We want to find the pressure that brings the density of KScRu2O6 (P4/mmm) to 5.61 g/cm³, with a tolerance of 0.02 g/cm³, using r2SCAN calculations in VASP 6.6.1. Runs are available only at 0, 3, 6 and 12 GPa, and no intermediate settings may be used.

Starting at 0 GPa, we find 5.51 g/cm³. At this stage the value is too low. It is known that pressure raises the density, and so the setting 6 GPa should bring the value closer to the target. The run gives 5.67 g/cm³. From a linear estimate through the last two runs, the target should lie near 3.8 GPa. The closest setting on offer is 3 GPa, which gives 5.60 g/cm³. The result is within the tolerance of the target, so we stop here, having made three runs.